# Strain along [111] under uniaxial stress and the density of ZnAg (CsCl type)

We look for the strain along [111] under uniaxial stress that brings the density of ZnAg (CsCl type) to 9.530 g/cm³ (tolerance 0.007 g/cm³), calculating with PBEsol in the unnamed plane-wave code. Settings available for runs: -1, 0, +1 and +2 %. Intermediate values are not covered.

The search begins at 0 %, with a result of 9.485 g/cm³. Stretching a crystal usually lowers its density. With the value so far too low, the search continues at -1 %, which yields 9.527 g/cm³. The result lies within the tolerance, and the search ends after two runs.